We search among 12 films that contain indium for one with a surface energy of 0.57 J/m². A difference of 0.04 J/m² is allowed. Each candidate is calculated in turn with SevenNet-l3i5+D3(BJ) in SevenNet. For each candidate, earlier calculations provide the mean nearest-neighbour distance. The following table collects them.

| candidate | crystal structure | film | mean nearest-neighbour distance (Å) |
|---|---|---|---|
| AlInCu2O4(010) | C2/m | 6.0 Å | 1.864 |
| InN(10-10) | wurtzite | 12.3 Å | 2.127 |
| In3As2P(100) | C2 | 18.9 Å | 2.591 |
| Ga3InAs4(010) | Cm | 8.2 Å | 2.463 |
| AlIn2SbAs2(100) | Imm2 | 6.4 Å | 2.602 |
| InCuSe2(110) | I-42d | 8.3 Å | 2.424 |
| In3SbAs2(11-20) | P3m1 | 4.4 Å | 2.689 |
| ScInCdO4(11-20) | R3m | 8.5 Å | 2.097 |
| ScInO3(0001) | R-3 | 9.7 Å | 2.073 |
| GaInO3(0001) | R-3 | 9.4 Å | 1.998 |
| AlInCdO4(11-20) | R3m | 5.0 Å | 1.957 |
| ScGaIn2N4(11-20) | R-3m | 4.8 Å | 2.108 |

Earlier results hold a useful hint for films that contain indium. Those with a larger mean nearest-neighbour distance tend to have a lower surface energy. So the mean nearest-neighbour distance guides the search.

The search begins with AlInCdO4(11-20), which gives 1.22 J/m².

The value is above the target. Next comes InCuSe2(110), whose mean nearest-neighbour distance is larger at 2.424 Å. The result is 0.55 J/m².

With this crystal the search is complete.